# Matching a target maximum atomic spin moment within crystals that contain tellurium

Which of 8 crystals that contain tellurium comes to a maximum atomic spin moment of 2.8 μB, give or take 0.1 μB? To find out, LAK calculations in VASP 6.6.1 are run for one candidate at a time. The crystal structures used here had been relaxed beforehand with PBE+D3(BJ). Earlier calculations have already provided the density of states near the Fermi level of every candidate, summarised in the table that follows.

| candidate | DOS within 0.2 eV of the Fermi level (states/eV per atom) |
|---|---|
| Re2TeSeS2 (P3m1) | 0.5 |
| ReMoTeS3 (P3m1) | 0.3 |
| VPtTe4 (P2/m) | 0.4 |
| Cr4Te3Se (P4mm) | 0.4 |
| Mn4Te3Se (P4mm) | 0.9 |
| Fe4Te3Se (P4mm) | 0.6 |
| ScVTe2Se2 (P-6m2) | 0.4 |
| ReWTeS3 (P3m1) | 0.2 |

Earlier results for crystals that contain tellurium point to a tendency for the maximum atomic spin moment to be larger when the density of states near the Fermi level is higher, and the search makes use of this.

1. The crystal Cr4Te3Se comes first, and its maximum atomic spin moment turns out to be 0.4 μB.
2. Since the result lies below the target, the next candidate should have a higher density of states near the Fermi level. The crystal Fe4Te3Se, with 0.6 states/eV per atom, gives 2.8 μB.

The result lies within the allowed deviation from the target, and this crystal ends the search.